Exercise: at which shear strain between [001] and [100] does the mean nearest-neighbour distance of AlPbS2F (P4/mmm) reach 2.3252 Å, within 0.0010 Å? We answer this with calculations using PET-MAD-S 1.6 in UPET 0.3.1. The allowed settings are 0, +2.25, +4.5 and +6.75 %. We cannot run a calculation at any other setting.

At +4.5 %, the first calculation gives 2.3182 Å.

Too low. With one point we cannot tell which way to move. So we try 0 %. The result is 2.3311 Å.

By a linear estimate, the target is reached at about +2.1 %. We take +2.25 %, the nearest setting. The run gives 2.3246 Å.

This value is close enough to the target of 2.3252 Å. The search stops here.